Which of 15 crystals that contain gallium has a bulk modulus of 129 GPa, within 5 GPa? We calculate the bulk modulus with PBEsol in the unnamed plane-wave code, one candidate at a time. Earlier calculations provide the mean nearest-neighbour distance of every candidate, as listed here.

```
candidate    structure  mean nearest-neighbour distance (Å)
Ga2InP3          I-4m2                                 2.39
AlGaIn3As5          Cm                                 2.51
Ga2GeO5           C2/c                                 1.83
Al2GaN3           P3m1                                 1.90
GaCu2BS4         I-42m                                 2.07
AlGaSbP            R3m                                 2.44
NbGaPb2O6         Amm2                                 2.04
LaSc2GaO6           R3                                 2.05
ScGa4In3O12       C2/m                                 1.98
TaNbGa2O8           Cm                                 1.89
AlGaIn2O6        P-6m2                                 1.96
GaIn2B5N8           Pm                                 1.61
TiGa2Ag          I-4m2                                 2.72
Al2Ga2SiO8        C2/m                                 1.78
Ga2Cu2SeS3          C2                                 2.29
```

For crystals that contain gallium, earlier results point to an opposite trend: a larger mean nearest-neighbour distance mostly means a lower bulk modulus. That trend guides our choice. First up is Ga2Cu2SeS3. Its bulk modulus is 83 GPa. We are too low, which points to a crystal with a smaller mean nearest-neighbour distance. With 2.04 Å, NbGaPb2O6 fits, and it gives 127 GPa. This is the crystal we were looking for.